The target is a band gap of 1.19 eV for PbSe (single layer), within 0.01 eV. The corresponding biaxial strain in its plane is located by a sequence of PBEsol calculations in VASP 6.6.1. Only the settings 0, +1.2, +2.4 and +4.8 % are accessible to the calculations.

Starting at 0 %, the calculation returns 1.15 eV.

The search began at an extreme of the available settings. The value obtained there was too low, which leaves only settings on one side. Of these, +1.2 % is taken next and gives 1.21 eV. Neither 0 % nor +1.2 % gives a result within the tolerance, although they are neighbouring settings and the target, 1.19 eV, lies between their results. The closest result is 1.21 eV, for +1.2 %. A linear estimate places the target at about +0.8 %.